### Which pressure puts the volume per atom of TaVS5 (I4mm) where I want it

Goal: a volume per atom of 28.72 Å³ for TaVS5 (I4mm), within 0.10 Å³, by tuning the pressure. Calculations: PBEsol in VASP. For this, I am restricted to runs at 0, 1, 2, 3 and 4 GPa.

The first run, at 1 GPa, gives 30.36 Å³. The current value is too high, and pressure lowers the volume per atom. That points me to 3 GPa, which came out at 29.25 Å³. Drawing a straight line through the last two points puts the target near 4.0 GPa. At 4 GPa, the nearest available, the result is 28.65 Å³. Good enough: the result is within tolerance, and I made three runs in total.